This search determines the share of Pt replaced by Pd that brings the density of PtGe (Pnma) to 13.33 g/cm³ (tolerance 0.20 g/cm³). Each run is a PBEsol calculation in GPAW 26.7.0. Runs are available only at 0, 25, 50, 75 and 100 %.

A first calculation at 0 % yields 13.74 g/cm³. The first result, obtained at the outermost setting, exceeds the target. All remaining settings therefore lie in one direction, and the next run, with 25 %, gives 12.67 g/cm³. The available settings do not reach 13.33 g/cm³ within the tolerance. It lies between the results for 0 % and 25 %, which are neighbours. 0 % is nearest, with 13.74 g/cm³. By linear interpolation, the target corresponds to about 10 %.